Task: find the biaxial strain in its plane at which the film height of Hf4TiSe10 (single layer) reaches 3.23 Å, within 0.01 Å. We answer this with PBEsol calculations in VASP. Only the settings -1, 0, +1 and +2 % can be used for the runs.

At 0 %, the first run gives 3.19 Å.

The result is below the target. To find the direction, we run at +1 %. This gives 3.16 Å.

A linear estimate from the last two runs gives about -1.3 %. The nearest setting available is -1 %. There we get 3.23 Å.

This is within the tolerance, so the search ends.

The following table gives each run from the steps above, in the order they were made.

| strain (%) | height (Å) |
|---|---|
| 0 | 3.19 |
| 1 | 3.16 |
| -1 | 3.23 |